# Finding the pressure that gives PbF2 (fluorite) a chosen mean nearest-neighbour distance

The aim is to set the pressure so that PbF2 (fluorite) reaches a mean nearest-neighbour distance of 2.4057 Å, to within 0.0070 Å. Calculations with PBEsol in Quantum ESPRESSO are used for this. Only a fixed set of settings is allowed: 0, 5, 10, 15 and 20 GPa.

A first calculation at 0 GPa gives 2.5513 Å. The result so far is too high. Physics gives a guide here: pressure usually brings the atoms closer together. Following it, we choose 10 GPa and obtain 2.4658 Å. On a straight line through the last two results, the target lies at about 17.0 GPa. At 15 GPa, the nearest available setting, we get 2.4348 Å. Fit a straight line to the last two points. It meets the target at about 19.7 GPa. So the next run is at 20 GPa, the nearest setting, and gives 2.4084 Å. The result falls within the tolerance. No further runs are needed.